**Selecting from crystals of space group P4/mmm that contain antimony by longitudinal speed of sound**

The candidates are 8 crystals of space group P4/mmm that contain antimony. The goal is a longitudinal speed of sound of 5.401 km/s, within 0.090 km/s. Each candidate is calculated separately with PET-OMat-S in UPET 0.3.1. Earlier calculations give the mean nearest-neighbour distance for every candidate. They are listed below.

| candidate | mean nearest-neighbour distance (Å) |
|---|---|
| Sr2VSbO6 | 2.1560 |
| GaInSbN | 2.5813 |
| K3Bi2SbO9 | 2.2501 |
| Li2InSb | 2.9808 |
| FeCo6Sb | 2.4866 |
| TiMn2Co4Sb | 2.5505 |
| Ba2TaSbO6 | 2.2499 |
| NaLaSbI | 3.2591 |

The choice of candidates is guided by earlier results for crystals of space group P4/mmm that contain antimony. In these, the longitudinal speed of sound is mostly lower when the mean nearest-neighbour distance is larger. Li2InSb is calculated first. It gives 3.470 km/s. Since the value is too low, the next crystal needs a smaller mean nearest-neighbour distance. K3Bi2SbO9 has a mean nearest-neighbour distance of 2.2501 Å. Its calculated value is 5.507 km/s. The value exceeds the target. A crystal with a larger mean nearest-neighbour distance is chosen next: FeCo6Sb, at 2.4866 Å. It gives 4.782 km/s. The interval for the wanted mean nearest-neighbour distance is now bounded by 2.2501 Å and 2.4866 Å. This interval follows from the results so far and the search rule. No untried candidate lies inside it, so the search ends here. In total, three runs were made. The nearest value came from K3Bi2SbO9, at 5.507 km/s.